Looking for a mean nearest-neighbour distance of 1.8005 Å within 0.0400 Å among 12 crystals of three elements, calculating one candidate at a time with PET-OMAD-S in UPET 0.3.1. Here is the mean atomic mass for every candidate, known before the search:

<table>
<tr><th>candidate</th><th>structure</th><th>mean atomic mass (u)</th></tr>
<tr><td>WMo2Sn6</td><td>C222</td><td>121</td></tr>
<tr><td>SrPtAs</td><td>P6_3/mmc</td><td>119</td></tr>
<tr><td>Zr2HfN3</td><td>Cm</td><td>67</td></tr>
<tr><td>Li3AlH6</td><td>R-3</td><td>5</td></tr>
<tr><td>Y3ZnAg2</td><td>P-3m1</td><td>91</td></tr>
<tr><td>ScGaN2</td><td>Imma</td><td>36</td></tr>
<tr><td>TaW3Si8</td><td>C2/m</td><td>80</td></tr>
<tr><td>ZrMoC2</td><td>R-3m</td><td>53</td></tr>
<tr><td>Mg3ZnSe4</td><td>P-43m</td><td>57</td></tr>
<tr><td>Sc3AlC</td><td>Pm-3m</td><td>35</td></tr>
<tr><td>ZrSi3Ge4</td><td>P3m1</td><td>58</td></tr>
<tr><td>TaVO5</td><td>P-1</td><td>45</td></tr>
</table>

The choice is guided by earlier results for crystals of three elements, where a higher mean atomic mass mostly came with a larger mean nearest-neighbour distance.

1. First candidate: ZrMoC2, with a mean nearest-neighbour distance of 2.2211 Å.
2. Too high, so we chose Li3AlH6, with a lower mean atomic mass of 5 u. It gives 1.7860 Å.

This is the crystal we were looking for, found after two runs.